# A screen of crystals of space group P3m1 by Young's modulus

Which of 15 crystals of space group P3m1 has a Young's modulus of 290 GPa, within 9 GPa? The Young's modulus was calculated for one candidate at a time with PET-OMat-S in UPET.

Earlier calculations provide the mean nearest-neighbour distance for every candidate, as given in the following table.

| candidate | mean nearest-neighbour distance (Å) |
|---|---|
| MnFePb4Te2Se4 | 2.9290 |
| CoAgAu4Sn6 | 2.7641 |
| MnFeCo | 2.4248 |
| Ni7Si2Ge2 | 2.3303 |
| Y3Sc2InN6 | 2.3616 |
| Ag2AuSb | 2.9364 |
| CoCuSnBi | 2.5884 |
| Ni2CuPt | 2.5123 |
| Ga2Cu3Ag | 2.6185 |
| Co10NiPd | 2.4593 |
| Pd2RuMo3Si3 | 2.5022 |
| HfTaVN3 | 2.1658 |
| Co3Ni2Ru | 2.4750 |
| TiMoSi | 2.5252 |
| Al2GaP3 | 2.3832 |

In earlier results for crystals of space group P3m1, crystals with a larger mean nearest-neighbour distance have mostly shown a lower Young's modulus. This observation is used to choose among the candidates.

A first calculation on Ga2Cu3Ag yields 59 GPa. As the result falls short of the target, the search moves to a smaller mean nearest-neighbour distance. The next candidate, HfTaVN3 (2.1658 Å), yields 287 GPa. This is the crystal that was looked for, and the search concludes after two runs.